Finding the pressure that gives MgGeN2 (R3m) a target mean nearest-neighbour distance

Goal: the pressure at which MgGeN2 (R3m) has a mean nearest-neighbour distance of 1.8759 Å, within 0.0020 Å. Calculations with PBE in VASP 6.6.1. Only 0, 5, 10 and 15 GPa are available as settings.

The first setting, 0 GPa, gives 1.8924 Å.

The result so far is too high, and pressure usually brings the atoms closer together. 10 GPa is therefore next and gives 1.8610 Å.

A straight line through the last two runs reaches the target near 5.3 GPa. The nearest available setting is 5 GPa, which gives 1.8756 Å.

That meets the target of 1.8759 Å within tolerance after three runs. Search complete.